We seek the biaxial strain in the (100) plane for which the volume per atom of Ni3PdSn4 (Pm) equals 16.637 Å³ within 0.010 Å³. The calculations are done with LDA using SIESTA 5.4.2. The set of possible settings was limited to 0, +1, +2 and +3 %.

Run one is at +2 %, with a result of 16.841 Å³. The result so far is too high. It is known that stretching a crystal usually gives it more volume. The next run therefore uses +1 %. It gives 16.746 Å³. By a linear estimate, the target lies at roughly -0.1 %. The run is made at 0 %, the nearest available setting. It returns 16.632 Å³. This is close enough to the target value of 16.637 Å³. The search therefore ends.